The task is to find, among 11 crystals of space group P4/mmm, a crystal with a shear modulus of 49.4 GPa, within 1.0 GPa. We calculate the shear modulus for one candidate after another, with BEEF-vdW in VASP. Earlier calculations provide the mean nearest-neighbour distance of every candidate, which we collect here.

```
candidate  mean nearest-neighbour distance (Å)
Hf3Pd5                                    2.81
TiNbAl2                                   2.83
Y2Sc2O                                    2.53
In2Co                                     2.71
TaPd                                      2.83
TaPt                                      2.83
TiAl                                      2.82
Pt2SeS                                    2.61
Ca6SiGeO2                                 2.57
AlGaIr2                                   2.63
Ti3Pd5                                    2.69
```

Earlier results for crystals of space group P4/mmm show that those with a larger mean nearest-neighbour distance mostly have a higher shear modulus. We use this to guide the choice of candidates.

The first candidate is AlGaIr2, and its shear modulus comes out as 56.3 GPa.

This is too high, so we turn to a crystal with a smaller mean nearest-neighbour distance: Ca6SiGeO2, whose mean nearest-neighbour distance is 2.57 Å. It gives 49.0 GPa.

So Ca6SiGeO2 is the crystal we were looking for, with a value of 49.0 GPa. It took two runs to find it.